Wanted is the share of Zr replaced by Hf at which the lattice parameter b of ZrO2 (Pca2_1) comes to 5.032 Å, give or take 0.002 Å. The answer comes from calculations with PBEsol in the unnamed code. The available settings are limited to 0, 25, 50, 75 and 100 %.

The first run, at 25 %, gives 5.042 Å. This is too high. One run does not show which way to go, so a second run follows at 50 %. It gives 5.033 Å. At 50 %, the value of 5.033 Å meets the target of 5.032 Å.